For YNiSb (half-Heusler), the density is to reach 7.45 g/cm³, within 0.02 g/cm³. The biaxial strain in the (001) plane needed for this is found with LDA calculations in VASP 6.6.1. The available runs are limited to -1.6, -0.8, 0, +0.8 and +1.6 %.

The search starts at -1.6 %. This gives 7.62 g/cm³. The result so far is too high. Since stretching a crystal usually lowers its density, the next setting is 0 %. It gives 7.44 g/cm³. The target is met at 0 %, with 7.44 g/cm³. In total, two runs were made. By interpolation between the runs, 7.45 g/cm³ itself would lie at about -0.089 %.